To find the thickness of a film with (100) faces at which AlGa2As3 (Imm2) has an ionisation energy of 5.109 eV (within 0.010 eV), I did a series of PBE runs with GPAW. The calculations can only be run at 4.1, 6.1, 8.1 and 10.2 Å.

I started at 4.1 Å, which gave 5.375 eV. The first run used a setting at one end of the range, and its result was too high. That leaves only the settings on one side, so I tried 8.1 Å next, which gave 5.112 eV. That falls within the tolerance, so no further runs were needed.